# Matching a wanted Debye temperature within crystals of the Cu3Au type

Among 12 crystals of the Cu3Au type, we look for one whose Debye temperature equals 271 K, within 10 K, calculating one candidate after another with PET-OMAD-S in UPET. The table below collects the mean nearest-neighbour distance of the candidates from earlier calculations.

```
candidate  mean nearest-neighbour distance (Å)
Li3Ag                                    2.849
Ir3Ru                                    2.696
IrRu3                                    2.674
Ag3Pb                                    3.012
LuPt3                                    2.852
Au3Pd                                    2.844
Cu3Pd                                    2.584
Cu3Sn                                    2.694
Ag3Sn                                    2.951
Ag3Rh                                    2.816
Ag3Pd                                    2.830
SrLa3                                    3.754
```

The search draws on earlier results for crystals of the Cu3Au type, which show that a larger mean nearest-neighbour distance mostly comes with a lower Debye temperature. We start with Cu3Pd, which gives 341 K. The result lies above the target. We move to a larger mean nearest-neighbour distance and take Cu3Sn (2.694 Å), which yields 269 K. This crystal matches the target of 271 K, so no further candidate is needed.